**Biaxial strain in the (001) plane as a control on the minimum direct gap of CeO2 (fluorite)**

The aim here is to find the biaxial strain in the (001) plane at which CeO2 (fluorite) attains a minimum direct gap of 1.93 eV, to within 0.01 eV. The minimum direct gap is computed with PBEsol+D3 in GPAW. The crystal structures entering these calculations had been relaxed with r2SCAN in a prior step. It should be kept in mind that the calculations were restricted to -2, -1, 0, +1 and +2 %.

At +2 %, the initial run returns 1.85 eV.

With the extreme setting already giving too low a value, the search can only proceed in one direction. The next run therefore uses 0 %, and the value it gives is 2.00 eV.

A linear estimate from the last two results places the target near +0.9 %. We therefore run at +1 %, the closest available setting, and obtain 1.93 eV.

With the result now inside the tolerance, the search ends. It required three runs in all.